**Which of the crystals that contain germanium meets a target band gap**

The task is to find which of 10 crystals that contain germanium has a band gap of 2.0 eV, to within 0.1 eV. Calculations with HSE06 in VASP give the band gap of one candidate at a time. Before these calculations, the crystal structures had been relaxed with PBE.

For every candidate, the mean atomic mass is available beforehand and appears in the table below.

| candidate | mean atomic mass (u) |
|---|---|
| Si3Ge5 (P3m1) | 55.9 |
| HfPtGe (half-Heusler) | 148.7 |
| TiGe2SnO6 (R3m) | 40.8 |
| Si2GeSb4 (P2_1/m) | 88.0 |
| ZnCdGeSnO6 (R3) | 46.5 |
| HfGeO4 (Cmmm) | 52.5 |
| Ge2SnN4 (R3m) | 45.7 |
| Ge3SnSe4 (Cmmm) | 81.6 |
| Si5GeN8 (R-3m) | 23.2 |
| MgZnSiGeO6 (R3) | 28.6 |

Among crystals that contain germanium, a higher mean atomic mass mostly goes with a smaller band gap, as earlier results show. The search uses this to pick candidates.

1. The first candidate is MgZnSiGeO6, and its band gap is 5.3 eV.
2. That is too high, so the next candidate has a higher mean atomic mass: Si2GeSb4, at 88.0 u. It gives 0.0 eV.
3. The linear estimate from the two latest results points to a mean atomic mass near 65.6 u. The closest remaining candidate is Si3Ge5, at 55.9 u, which yields 0.8 eV.
4. To raise the result, the next candidate is TiGe2SnO6, whose mean atomic mass of 40.8 u is lower. It gives 2.5 eV.
5. The last two results, joined by a straight line, reach the target at a mean atomic mass of about 45.2 u. Next comes Ge2SnN4, the closest left at 45.7 u, which gives 1.9 eV.

This crystal fits the target of 2.0 eV, and the search concludes after five runs in total.